Using PBE+D3 in SIESTA, we look for the pressure at which GaInP2 (Cm) reaches a lattice parameter a of 6.9911 Å, allowing 0.0030 Å either way. Runs can only be done at the following settings: 0, 0.5, 1, 1.5 and 2 GPa.

Our first run is at 2 GPa, with a result of 6.9385 Å. The value so far is too low. Since pressure usually shortens the lattice parameters, the next setting to try is 1.5 GPa, and it gives 6.9540 Å. Drawing a straight line through the last two results puts the target near 0.30 GPa. We run the closest setting, 0.5 GPa, and get 6.9852 Å. The last step went the right way but not far enough, so we go further, to 0 GPa. It gives 7.0015 Å. Neither 0 GPa nor 0.5 GPa gets within the tolerance, even though the target of 6.9911 Å lies between their results and no other setting sits between them. 0.5 GPa comes closest with 6.9852 Å. Drawing a straight line between the two results gives about 0.32 GPa for the target.

All runs mentioned so far are listed below in the order they were carried out.

```
pressure (GPa)   a (Å)
2               6.9385
1.5             6.9540
0.5             6.9852
0               7.0015
```